Finding the pressure that gives AlRh (CsCl type) the transverse speed of sound we want

For AlRh (CsCl type), we look for the pressure that brings the transverse speed of sound to 3.564 km/s, within 0.006 km/s. Each run uses PBEsol in VASP. The settings we can actually compute are 0, 1.5, 3 and 6 GPa, and that is the full list.

Running first at 0 GPa, we get 3.496 km/s.
Starting at an end of the range, we get a value that is too low. That leaves one direction to search in. 3 GPa comes next and gives 3.562 km/s.
Close enough: the result sits within the tolerance, so the search ends here.